## Search over strain along [0001] under uniaxial stress for a target volume per atom in Ga2In2SbAs3 (R3m)

The task is to find the strain along [0001] under uniaxial stress at which the volume per atom of Ga2In2SbAs3 (R3m) reaches 28.162 Å³, within 0.020 Å³, using SevenNet-l3i5 calculations in SevenNet. Runs are possible at -1.5, -0.75, 0, +0.75 and +1.5 % only, so the answer has to be one of these settings.

Starting at 0 %, the calculation gives 28.326 Å³.

It is known that stretching a crystal usually gives it more volume. With the current value too high, this points to −0.75 %, and the result there is 28.242 Å³.

According to a straight line through the two latest runs, the target should be met near −1.46 %. The nearest setting, −1.5 %, gives 28.161 Å³.

That result lies close enough to 28.162 Å³, so no further run is needed.